The task is to find, among 12 crystals that contain molybdenum, a crystal whose formation energy is −0.8481 eV/atom to within 0.0100 eV/atom. Candidates are computed one by one with PET-OMat-S+D3(BJ) in UPET 0.3.1. The volume per atom of each candidate is known from earlier calculations and is listed below.

| candidate | volume per atom (Å³) |
|---|---|
| Mo3TeSe4S (Cm) | 20.2 |
| Mo2TeSe3 (P3m1) | 20.8 |
| W3MoTe2Se4S2 (Pm) | 20.5 |
| MoSeS (P6_3mc) | 18.5 |
| MoTeS (P6_3mc) | 20.3 |
| W3MoTe2SeS5 (Pm) | 19.8 |
| WMoSi4 (P2) | 13.1 |
| W3MoTe2Se6 (Pm) | 21.2 |
| MoSe2 (R3m) | 19.7 |
| Mo2TeS3 (Cm) | 19.2 |
| W2MoSeS5 (Cm) | 18.0 |
| MoSeS (P-3m1) | 18.6 |

The choice is guided by what earlier results show for crystals that contain molybdenum, namely that a larger volume per atom mostly comes with a higher formation energy.

We calculate W3MoTe2Se6 first and obtain −0.4570 eV/atom. That is too high, so next we take a crystal with a smaller volume per atom: W2MoSeS5, whose volume per atom is 18.0 Å³. It gives −0.9075 eV/atom. A linear estimate based on the last two results suggests a volume per atom of about 18.4 Å³. We therefore calculate MoSeS (P6_3mc), whose volume per atom of 18.5 Å³ is the nearest remaining, and find −0.8444 eV/atom. So this crystal is the answer, matching −0.8481 eV/atom closely enough.